A search is made among 11 films that contain nitrogen for a minimum direct gap of 2.14 eV, within 0.10 eV. One candidate at a time is calculated, with PBE in Quantum ESPRESSO.

The candidates and their mean nearest-neighbour distance, taken from earlier calculations:

| candidate | crystal structure | film | mean nearest-neighbour distance (Å) |
|---|---|---|---|
| Al2InN3(110) | Cmc2_1 | 9.8 Å | 1.91 |
| InN(110) | zinc blende | 5.4 Å | 2.11 |
| YAl2N3(10-10) | P-3m1 | 13.4 Å | 1.95 |
| NbN(110) | I4_1md | 5.1 Å | 2.12 |
| Ga3As2N(100) | Imm2 | 3.8 Å | 2.07 |
| Si2GeN4(010) | P2_1/m | 7.5 Å | 1.72 |
| Li2CN2(100) | I4/mmm | 3.7 Å | 1.54 |
| MgTiN2(001) | Pnma | 3.6 Å | 1.90 |
| Lu2Sc3N5(010) | Immm | 9.2 Å | 2.22 |
| SrZn2N2(11-20) | P-3m1 | 7.1 Å | 2.15 |
| MgSiN2(010) | Pna2_1 | 9.7 Å | 1.80 |

Previous results for films that contain nitrogen indicate that a larger mean nearest-neighbour distance mostly comes with a smaller minimum direct gap. Candidates were chosen with this in mind.

For Li2CN2(100), taken first, the minimum direct gap is 3.58 eV. Since the last value exceeds the target, a candidate with a larger mean nearest-neighbour distance is chosen. MgSiN2(010) (1.80 Å) gives 3.10 eV. The value lies above the target. A larger mean nearest-neighbour distance is therefore sought, and Al2InN3(110), at 1.91 Å, gives 1.57 eV. A straight line through the last two points meets the target at a mean nearest-neighbour distance of about 1.87 Å. MgTiN2(001) is taken as nearest, at 1.90 Å, and gives 2.21 eV. With this, a crystal matching the target of 2.14 eV is identified. The search ends here.